My goal was to find, among 12 crystals that contain zirconium, one whose bulk modulus comes to 181.9 GPa within 5.0 GPa. I ran MACE-MPA-0 calculations in MACE 0.3.16 for one candidate at a time.

The table below lists the volume per atom of each candidate, which I took from earlier calculations.

| candidate | structure | volume per atom (Å³) |
|---|---|---|
| BaSrZrSnO6 | P4_2/mmc | 14.68 |
| ZrCdO3 | cubic perovskite | 14.34 |
| Zr3Co2Ni2Si5 | Pmm2 | 15.77 |
| ZrTiV4Si12 | P2 | 13.47 |
| ScZr3Al12 | P4mm | 17.21 |
| Zr2HfN3 | C2/m | 12.05 |
| Ba3ZrHfSnO9 | Amm2 | 14.97 |
| ZrTaNb2N4 | Cm | 11.31 |
| ZrNb2H4 | I4_1/a | 9.85 |
| ZrHf3N4 | Pmmm | 11.80 |
| KSrZrNbO6 | P4_2/mmc | 14.11 |
| Sr2ZrHfO6 | P4mm | 14.57 |

Earlier results for crystals that contain zirconium show that those with a larger volume per atom mostly have a lower bulk modulus, so I used that to guide my choice.

I began with Sr2ZrHfO6 and found a bulk modulus of 142.0 GPa.

That was too low. I tried ZrTiV4Si12 next, with a volume per atom of 13.47 Å³, which is smaller, and found 179.5 GPa.

So this one fits, and I did not need to look further.